### Finding the pressure at which NiCu (Cmmm) reaches a given Fermi velocity

Using WC in SIESTA 5.4.2, we search for the pressure at which the Fermi velocity of NiCu (Cmmm) lies within 0.01 ×10⁵ m/s of 3.42 ×10⁵ m/s. The setting cannot be varied freely here, because results can be obtained at 0, 3, 6, 9 and 12 GPa and at no other values.

At 0 GPa, the starting point, the result is 3.24 ×10⁵ m/s. The first run sat at the very edge of the available settings, and its value came out too low. That leaves only one direction in which to move, so the next run uses 3 GPa. The result is 3.27 ×10⁵ m/s. We are closer but not yet there, so we continue in the same direction to 9 GPa, where we find 3.38 ×10⁵ m/s. Drawing a straight line through the last two results, we expect the target near 11.2 GPa. We therefore run at 12 GPa, the closest setting available, and obtain 3.42 ×10⁵ m/s. Since this is close enough to the target of 3.42 ×10⁵ m/s, no further runs are needed.